Tuning the volume per atom of CuSbC2O6 (R-3) through the pressure

The pressure is varied until the volume per atom of CuSbC2O6 (R-3) lies within 0.020 Å³ of 10.717 Å³. The volume per atom is obtained with PBEsol in VASP. Only the settings 0, 1.5, 3 and 4.5 GPa are available for calculation.

The first run, at 4.5 GPa, gives 10.555 Å³. The search has so far given a value that is too low. We used the fact that pressure lowers the volume per atom to choose the next setting. That setting is 3 GPa. The result is 10.708 Å³. This result matches the target of 10.717 Å³ within the tolerance. The search ends here, after two runs.